At which biaxial strain in the (0001) plane does Al3Ga3SbAs5 (P3m1) reach a band gap of 0.630 eV, to within 0.010 eV? This is settled by HSE06 calculations run in VASP 6.6.1. Structures were relaxed beforehand with PBEsol. Only -2, -1, 0, +1 and +2 % are available as settings for the runs.

The search starts at 0 %, which gives 0.683 eV. That is too high, and one run does not show which way to move, so a second run goes at -2 %. It gives 0.754 eV.

The last step moved away from the target, so the search turns to +1 % on the opposite side, with 0.625 eV. That is within tolerance, so the search stops here.